The task is to find, among 15 films that contain aluminium, one with an electron affinity of 3.3 eV, to within 0.1 eV. Each candidate is calculated separately with PBEsol in VASP. The table below lists the mean nearest-neighbour distance of each candidate, taken from earlier calculations.

| candidate | crystal structure | film | mean nearest-neighbour distance (Å) |
|---|---|---|---|
| Al3P2N(11-20) | P3m1 | 7.2 Å | 2.090 |
| AlIn4Sb5(11-20) | R3m | 9.1 Å | 2.770 |
| GaAl3N4(010) | Cm | 7.8 Å | 1.850 |
| Al4InP5(11-20) | R3m | 5.9 Å | 2.359 |
| AlGa2P2N(100) | Imm2 | 5.4 Å | 2.115 |
| AlGa2N3(11-20) | P3m1 | 9.5 Å | 1.876 |
| AlGa3AsP3(11-20) | R3m | 9.7 Å | 2.350 |
| ScAlN2(010) | Cm | 5.1 Å | 1.896 |
| Al2AsN(010) | Cm | 8.9 Å | 2.003 |
| Al3SbAs2(11-20) | P3m1 | 6.2 Å | 2.486 |
| AlGa4P5(100) | I-4m2 | 5.8 Å | 2.337 |
| Al2PN(010) | Cm | 10.4 Å | 1.979 |
| AlGaAsP(11-20) | – | 8 Å, As at the surface | 2.354 |
| Al4GaP5(100) | I-4 | 17.3 Å | 2.335 |
| Al2Ga3Sb5(11-20) | R3m | 8.7 Å | 2.647 |

To choose among the candidates, we use what earlier results for films that contain aluminium show: a larger mean nearest-neighbour distance mostly comes with a larger electron affinity.

The first calculation, for AlGa2P2N(100), gives an electron affinity of 4.9 eV. Because this is too high, we try GaAl3N4(010), which has a smaller mean nearest-neighbour distance (1.850 Å), and obtain 3.3 eV. This crystal is the one that was looked for, so the search ends here.